The effective hole mass across crystals of space group P3m1 and the search for a chosen value

Which of 8 crystals of space group P3m1 reaches an effective hole mass of 0.260 mₑ, within 0.020 mₑ? To answer this, the effective hole mass is calculated with RPBE in VASP, one candidate after another. For each of the candidates, the minimum direct gap is known from previous calculations, as summarised in the table that follows.

```
candidate  minimum direct gap (eV)
HfSiC2                        0.88
AlBP2                         1.18
GaBSbP                        0.75
Zn2TeSe                       0.49
ZrSiC2                        0.85
AlBN2                         4.76
B2PN                          0.85
AlBSbP                        1.04
```

The choice of candidates is guided by earlier results for crystals of space group P3m1, in which the effective hole mass is mostly larger where the minimum direct gap is larger.

Starting with Zn2TeSe, the calculation gives an effective hole mass of 0.207 mₑ. The result is too low, so a candidate with a larger minimum direct gap is needed, and GaBSbP, at 0.75 eV, gives 0.212 mₑ. This falls short of the target, and the search therefore turns to a crystal with a larger minimum direct gap, namely AlBSbP (1.04 eV). Its result is 0.254 mₑ. It follows that this is the crystal being looked for, found after three runs.